WP (WC type): adjusting biaxial strain in the (0001) plane to reach a prescribed Fermi velocity

At what biaxial strain in the (0001) plane does WP (WC type) attain a Fermi velocity of 5.721 ×10⁵ m/s, to within 0.080 ×10⁵ m/s? Calculations with PBE in CP2K are used to answer this. Within this study, a crystal can be evaluated at -3, -1.5, 0, +1.5 and +3 % only.

The search begins at 0 %, where the result is 6.682 ×10⁵ m/s. As the result exceeds the target and its dependence on the setting is not yet known, a second point is taken at -1.5 %, which gives 7.085 ×10⁵ m/s.

A linear estimate from the last two runs places the target near +3.6 %. The closest setting available is +3 %, which yields 5.725 ×10⁵ m/s. This agrees with the target of 5.721 ×10⁵ m/s within the tolerance, and the search ends after three runs.